## Matching a required maximum zone-centre phonon frequency without LO shift within crystals of three elements

The search covers 9 crystals of three elements. Maximum zone-centre phonon frequency without LO shift is calculated successively with PET-OMAD-S in UPET 0.3.1 until a value within 20.0 cm⁻¹ of 191.1 cm⁻¹ is found. For each candidate, the volume per atom from earlier calculations is listed below.

```
candidate	volume per atom (Å³)
TaFeSb (half-Heusler)	17.02
K2AuP (Cmcm)	27.21
Si6SnC3 (Cm)	13.73
Al2SbP (R3m)	24.47
NbAlO4 (C2/c)	9.43
Hg5Te4Se (R3m)	33.46
LiAg2Ge (Heusler)	15.59
CuAg2Sn (Pmm2)	16.75
Zn3Te2Se (I4/mmm)	21.40
```

Earlier results for crystals of three elements show that those with a larger volume per atom mostly have a lower maximum zone-centre phonon frequency without LO shift. This guides the choice of candidates. First calculated: Zn3Te2Se, with a maximum zone-centre phonon frequency without LO shift of 160.1 cm⁻¹. The value is too low. CuAg2Sn, whose volume per atom is smaller at 16.75 Å³, is calculated next and gives 181.3 cm⁻¹. This is the crystal being searched for, and the search ends.